At what biaxial strain in the (100) plane does the volume per atom of Zr2Se3S (Cm) reach 24.159 Å³ within 0.030 Å³? Runs with PBE+D3(BJ) in VASP settle this. Calculations are available only at -0.5, 0, +0.5 and +1 %, so the answer must be chosen from these settings.

The search begins at +0.5 % with a value of 23.971 Å³. It is known that stretching a crystal usually gives it more volume. The present value is too low, so the search moves to +1 % and obtains 24.161 Å³. The result is within the tolerance, which ends the search after two runs.